At which biaxial strain in the (11-20) plane does the mean nearest-neighbour distance of Co3Cu (P-3m1) come to 2.429 Å, within 0.001 Å? Calculations with PBEsol in VASP 6.6.1 answer this. Calculations can be run only at the following settings: -1.5, -0.75, 0, +0.75 and +1.5 %.

The first run, at 0 %, gives 2.423 Å.

With the result too low, the choice of the next setting follows from the fact that stretching a crystal usually moves its atoms apart. Running +1.5 % gives 2.429 Å.

With this result inside the tolerance, the search for 2.429 Å is complete after two runs.